The question here is at which number of layers the band gap of MoSe2 (R3m) reaches 0.935 eV, within 0.040 eV. We answer it with r2SCAN calculations in VASP 6.6.1. We took the structures as relaxed with PBE+D3(BJ) and did not relax them again. The settings we can run are 1, 2, 3 and 4 layers, and those are the only ones available to us.

First we try 3 layers. The result is 1.036 eV. That is too high, and from one run we can't tell which way to go. So we try 4 layers as well, which gives 0.940 eV. Close enough, so no further runs are needed.